Matching a set formation energy within crystals that contain nitrogen

Among 11 crystals that contain nitrogen, one with a formation energy within 0.050 eV/atom of -1.057 eV/atom is sought. Calculations with PBEsol in Quantum ESPRESSO are run for one candidate at a time.

The table below lists the volume per atom of each candidate, taken from earlier calculations.

| candidate | structure | volume per atom (Å³) |
|---|---|---|
| Sc4GaInN6 | Pm | 11.1 |
| Cd2NF | R-3m | 14.3 |
| Ti7CrN8 | P-3m1 | 9.4 |
| Ge3N2O3 | Cmc2_1 | 10.9 |
| La3ScN | Pm-3m | 26.4 |
| AlIn2PN2 | I-4m2 | 16.2 |
| ZrHfTiN3 | Imm2 | 10.9 |
| HfTi5C3N3 | Cm | 10.0 |
| TiW3C2N2 | P3m1 | 10.1 |
| Ca2TiGeN4 | I-4 | 13.7 |
| In2PN | R3m | 20.2 |

For crystals that contain nitrogen, earlier results suggest that the formation energy is mostly higher where the volume per atom is larger. Candidates are chosen with this in mind.

1. The search begins with ZrHfTiN3, which gives -1.927 eV/atom.
2. That is too low, so a crystal with a larger volume per atom comes next: In2PN, with 20.2 Å³. It gives 0.065 eV/atom.
3. A linear estimate from the last two results gives a volume per atom of about 15.0 Å³. With 14.3 Å³, Cd2NF is the closest of the remaining crystals, and it yields -0.447 eV/atom.
4. With the result too high, Sc4GaInN6 follows, having a smaller volume per atom of 11.1 Å³. It gives -1.360 eV/atom.
5. Too low. The search turns to Ca2TiGeN4, whose volume per atom of 13.7 Å³ is larger, and finds -1.091 eV/atom.

That makes it the crystal sought, and the search stops after five runs.